Calculations with optB88-vdW in VASP 6.6.1 are made, one candidate after another, to find which of 9 crystals that contain germanium reaches a minimum direct gap of 1.46 eV within 0.08 eV. The crystal structures had previously been relaxed with r2SCAN, and these calculations were made on the relaxed structures.

Known in advance for all candidates is the mean atomic mass, as listed here:

```
candidate   structure  mean atomic mass (u)
ZrSi3Ge2N8         Cc                 30.91
GeSn3O8          C2/m                 46.40
Ag2GePbSe4       Ama2                101.43
Ag2GePbTe4       Ama2                125.75
Si3Ge2SnN8         Pm                 32.88
Ag2GePbS4        Ama2                 77.98
MgSc2GeO6      P2_1/c                 28.28
Ag2GePbO4        Ama2                 69.95
K2GePbO4           C2                 52.75
```

Earlier results for crystals that contain germanium show that those with a higher mean atomic mass mostly have a smaller minimum direct gap. This guides the choice of candidates.

The search begins with Si3Ge2SnN8. Its minimum direct gap is calculated to be 2.69 eV.

Being too high, this result points to a crystal with a higher mean atomic mass. The choice falls on Ag2GePbO4 (69.95 u), which yields 1.60 eV.

A straight line through the preceding two results points to a mean atomic mass of about 74.71 u. The candidate nearest this value is Ag2GePbS4 (77.98 u), for which 1.49 eV is obtained.

This crystal therefore meets the requirement, and the search ends.